Goal of this workflow: among 12 films that contain lanthanum, find one whose band gap is within 0.10 eV of 2.14 eV. The candidates are calculated one at a time in Quantum ESPRESSO at the PBE level.

Each candidate's mean nearest-neighbour distance is known from previous calculations and is listed below.

| candidate | crystal structure | film | mean nearest-neighbour distance (Å) |
|---|---|---|---|
| LaAgO2(11-20) | R-3m | 5.8 Å | 2.112 |
| RbLaO2(11-20) | R-3m | 3.8 Å | 2.333 |
| La3In(111) | – | 9 Å, In at the surface | 3.443 |
| La2TeO2(101) | I4/mmm | 11.8 Å | 2.534 |
| LaPd2Sb2(100) | P4/nmm | 4.7 Å | 2.748 |
| LaYO3(11-20) | P3m1 | 7.6 Å | 2.225 |
| LaTaN2F2(110) | Cmc2_1 | 3.7 Å | 2.040 |
| La2Sb(100) | I4/mmm | 4.7 Å | 3.228 |
| NaLa2Tl3(110) | – | 8 Å, La at the surface | 3.331 |
| La2AlPtSi2(100) | Imm2 | 4.3 Å | 2.647 |
| LaVO4(100) | I4_1/amd | 3.8 Å | 1.834 |
| LaCuSeO(100) | P4/nmm | 6.1 Å | 2.344 |

Previous results for films that contain lanthanum show band gap mostly decreasing as mean nearest-neighbour distance increases, so the candidates are chosen with that in mind.

1. The first candidate is La2AlPtSi2(100), and its band gap comes out at 0.00 eV.
2. We need to go up, so we try LaVO4(100), whose mean nearest-neighbour distance of 1.834 Å is smaller. The calculation gives 3.41 eV.
3. A straight line through the last two results puts the target at a mean nearest-neighbour distance of about 2.137 Å. Of the candidates left, LaAgO2(11-20) comes nearest with 2.112 Å, and it gives 2.12 eV.

That matches 2.14 eV within the tolerance, so this crystal is the one, found after three runs.